Objective: the biaxial strain in the (110) plane at which GeO2 (rutile) has a volume per atom of 9.539 Å³, to within 0.010 Å³. Method: rigid-ion Morse as implemented in LAMMPS 22 Jul 2025. Calculations are available only at the following settings: 0, +0.5, +1 and +1.5 %.

The search starts at 0 %, giving 9.404 Å³.

It is known that stretching a crystal usually gives it more volume. As the value so far is too low, the search moves to +0.5 %, which gives 9.470 Å³.

Taking the last two results as linear gives about +1.02 % for the target. The nearest available setting is +1 %, with 9.537 Å³.

This agrees with the target within the tolerance. The search ends after three runs.